A target lattice parameter a among crystals of space group P4/mbm that contain phosphorus

Calculations with PBE in VASP are made one candidate at a time, to find which of 8 crystals of space group P4/mbm that contain phosphorus has a lattice parameter a of 12.39 Å, within 0.06 Å.

Each candidate comes with a known mean atomic mass, shown in the following table.

| candidate | mean atomic mass (u) |
|---|---|
| Ho9Co2P4 | 115 |
| Zr9Co2P4 | 71 |
| Dy9Fe2P4 | 113 |
| Tm4Zr5Ni2P4 | 92 |
| Ti9Co2P4 | 45 |
| Zr9Ni2P4 | 71 |
| Zr9Fe2P4 | 70 |
| V9Ni2P4 | 47 |

Guided by earlier results for crystals of space group P4/mbm that contain phosphorus, the search relies on the finding that those with a higher mean atomic mass mostly show a larger lattice parameter a. To begin, Zr9Co2P4 is calculated. Its lattice parameter a is 12.07 Å. Below the target, then. Next in line is Tm4Zr5Ni2P4, chosen for its higher mean atomic mass of 92 u, and it gives 12.36 Å. That meets the target: Tm4Zr5Ni2P4 gives 12.36 Å, after two runs in all.